Target lattice parameter a for ZnSnO2 (Pm): a search over the share of O replaced by N

At which share of O replaced by N does the lattice parameter a of ZnSnO2 (Pm) come to 3.59 Å, within 0.01 Å? I answered this with calculations using PBE in VASP. Only 0, 6.25, 12.5 and 25 % can be used as settings.

Starting at 12.5 %, I obtain 3.51 Å. The first result lies below the target. To find out which way to go, I made a second run at 25 % and obtained 3.39 Å. A straight line through the last two runs reaches the target at about 4.2 %. The nearest available setting is 6.25 %, which gives 3.57 Å. The last step went in the right direction but not far enough, so I continued to 0 %. It gives 3.60 Å. The value is within the tolerance, so the search was complete after four runs.